Calculations with SevenNet-l3i5 in SevenNet 0.13.0 are used to find the strain along [010] under uniaxial stress at which Ga3P2N (Cc) has a volume per atom of 17.11 Å³, to within 0.01 Å³. No settings other than -2.4, -1.6, -0.8 and 0 % were considered in the runs.

At 0 %, the first run yields 17.29 Å³.

So far the value is too high. -0.8 % is tried next, since stretching a crystal usually gives it more volume. It gives 17.23 Å³.

A linear estimate from the last two runs places the target at about -2.40 %, so the nearest available setting, -2.4 %, is used. It gives 17.11 Å³.

The target of 17.11 Å³ is met within the tolerance, and the search is stopped.